## Finding the strain along [110] under uniaxial stress that gives Hf4ZnSi (I422) a target uniaxial stress

The goal is a uniaxial stress of 2.8 GPa, within 0.3 GPa, for Hf4ZnSi (I422), and the setting we vary is the strain along [110] under uniaxial stress. All runs use PBE in VASP. The settings open to us are -2, -1, +1 and +2 %, and no runs are possible in between.

The search begins at +1 %, where the value is 1.5 GPa. Our current value is too low. Physics points the way here: more stretching needs more tensile stress. Following that, we moved to +2 % and obtained 2.9 GPa. With that, the result sits within the tolerance of the target, and the search closes after two runs.